Finding among films with (110) faces a crystal with a target electron affinity

Out of 8 films with (110) faces, the aim was to find one with an electron affinity of 3.23 eV, allowing 0.06 eV. Candidates were calculated one after another with PBE in VASP. Before these calculations, the crystal structures had been relaxed with PBEsol. Before the search, we gathered the band gap of each candidate from earlier calculations:

| candidate | crystal structure | film | band gap (eV) |
|---|---|---|---|
| ScAlGaN3(110) | I4mm | 8.6 Å | 1.6 |
| Al3Sb2P(110) | Cmc2_1 | 12.5 Å | 1.2 |
| Zn2SO(110) | P4/mmm | 7.1 Å | 0.5 |
| ScIn2N3(110) | – | 11 Å, Sc at the surface | 0.6 |
| NaLiCl2(110) | P4/mmm | 10.7 Å | 5.4 |
| SiC(110) | zinc blende | 7.7 Å, H-capped | 2.1 |
| InSb(110) | zinc blende | 13.8 Å | 0.5 |
| SiO2(110) | C222_1 | 4.3 Å | 5.4 |

For films with (110) faces, earlier results indicated that a larger band gap mostly went with a smaller electron affinity. We used this to choose among the candidates.

The first candidate was ScAlGaN3(110), whose electron affinity came out as 2.51 eV. The value lay below the target, so the search moved to a smaller band gap. For Zn2SO(110), with 0.5 eV, the calculation gave 4.62 eV. The linear estimate from the last two runs was a band gap of about 1.2 eV. Among the crystals left, Al3Sb2P(110), at 1.2 eV, was nearest, and its calculation gave 3.89 eV. The search was closed after three runs. Based on what had been computed and on the rule that steered the choice of candidates, a band gap between 1.2 eV and 1.6 eV was expected for the wanted crystal. No untried candidate fell between those bounds. The result nearest to the goal was 3.89 eV, obtained for Al3Sb2P(110).